### Biaxial strain in its plane as a means of setting the minimum direct gap of Hf2TeSeS2 (single layer)

The aim here is to find the biaxial strain in its plane for which Hf2TeSeS2 (single layer) has a minimum direct gap of 1.198 eV, within 0.009 eV, using r2SCAN calculations in VASP. Runs are limited to 0, +0.5, +1 and +1.5 %, and no intermediate settings are available.

We begin at 0 %, which gives 1.031 eV. A value that is too low at the outermost setting leaves only one direction for the search. The next run therefore used +0.5 %, and the value obtained was 1.090 eV.

From the last two runs, a linear estimate puts the target at roughly +1.42 %. The run at +1.5 %, the nearest available setting, gives 1.201 eV. This agrees with the target of 1.198 eV within the tolerance, and the search ends after three runs.